**A search among crystals of four elements for a given maximum zone-centre phonon frequency without LO shift**

This page tracks a search through 10 crystals of four elements for a maximum zone-centre phonon frequency without LO shift of 208.24 cm⁻¹ within 20.00 cm⁻¹, with each candidate calculated separately in CP2K at the LDA level. Below is the volume per atom of every candidate as obtained in earlier calculations.

| candidate | volume per atom (Å³) |
|---|---|
| Al3Ga3SbAs5 (P3m1) | 23.19 |
| AlAsPN (R3m) | 16.05 |
| SbAsTe2Se (R3m) | 27.38 |
| InSbTe2Se (R3m) | 28.35 |
| Rb2Ca2SbAs (P4mm) | 35.36 |
| GaBSbP (P3m1) | 18.58 |
| Ga4SbAsP2 (P-42m) | 22.21 |
| Y2SnPbO6 (R-3) | 14.68 |
| SnPbSeS (Pmm2) | 25.47 |
| Al2Ga2SbAs3 (Pm) | 23.61 |

The choice is guided by a pattern seen in earlier results for crystals of four elements: a larger volume per atom mostly comes with a lower maximum zone-centre phonon frequency without LO shift.

For AlAsPN, the first candidate, the calculation yields 662.42 cm⁻¹. The target lies below this value. The next crystal should have a larger volume per atom, and InSbTe2Se, at 28.35 Å³, is chosen. Its result is 177.19 cm⁻¹. A straight line through the last two results puts the target at a volume per atom of about 27.56 Å³. Of the remaining candidates, SbAsTe2Se comes nearest with 27.38 Å³, and it gives 201.70 cm⁻¹. This crystal therefore fulfils the search, which ends after three runs.